Selecting among crystals that contain oxygen a crystal with a prescribed shear modulus

Using SevenNet-l3i5+D3(BJ) in SevenNet, the shear modulus is calculated for one candidate after another, in order to find which of 14 crystals that contain oxygen reaches 93.8 GPa within 2.0 GPa. Earlier calculations give the following values of volume per atom for the candidates.

| candidate | volume per atom (Å³) |
|---|---|
| ScAl3O6 (R3) | 9.28 |
| KLiNbSbO6 (R3) | 12.09 |
| ScInO3 (R-3) | 12.38 |
| NaBiO3 (R-3c) | 13.57 |
| TiSiO4 (F-43m) | 20.84 |
| In4GeO8 (C2/m) | 13.66 |
| HfGeO4 (P2/c) | 12.24 |
| MgHfTiO5 (C2/m) | 12.35 |
| AlGaIn2O6 (P-3m1) | 11.43 |
| Lu3YO6 (Pm) | 12.74 |
| AlGaBi2O6 (R3) | 11.54 |
| ScInCdO4 (R3m) | 13.96 |
| Ge3SnBi4O14 (R-3m) | 12.56 |
| Ba4ZrHf2PbO12 (I4/mmm) | 15.05 |

The choice is guided by earlier results for crystals that contain oxygen: where the volume per atom is larger, the shear modulus mostly takes a smaller value.

For ScAl3O6, the first candidate, the calculation gives 116.5 GPa. As the value exceeds the target, the next candidate should have a larger volume per atom. This is AlGaBi2O6, at 11.54 Å³, which gives 68.3 GPa. The last two results suggest, by a linear estimate, a volume per atom of about 10.34 Å³. AlGaIn2O6 is closest among those left, at 11.43 Å³. It yields 77.3 GPa. The search therefore ends without a match. On the evidence of the results so far and the rule that guided the search, the wanted crystal should have a volume per atom between 9.28 Å³ and 11.43 Å³, yet none of the untried candidates falls within that interval. The closest value obtained was that of AlGaIn2O6, at 77.3 GPa.